TiCo6Ge6 (P6/mmm): adjusting the biaxial strain in the (11-20) plane to match a given strain normal to the plane

The task: find the biaxial strain in the (11-20) plane at which TiCo6Ge6 (P6/mmm) has a strain normal to the plane of -0.678 %, give or take 0.100 %. Each trial is a PBEsol calculation run in GPAW. Keep in mind that results can be obtained for -2, -1, +1 and +2 % only, so those are the settings we can check.

As a starting point we take -2 %, which gives 1.479 %. The current value is too high, and a crystal that is stretched in a plane usually gets thinner across it. Both together point to -1 % as the next setting. Running it gives 0.713 %.

From the last two results, a straight line suggests about +0.8 %. So we try +1 %, the nearest available setting. The result is -0.668 %. That is within the tolerance of the target, so no further runs are needed.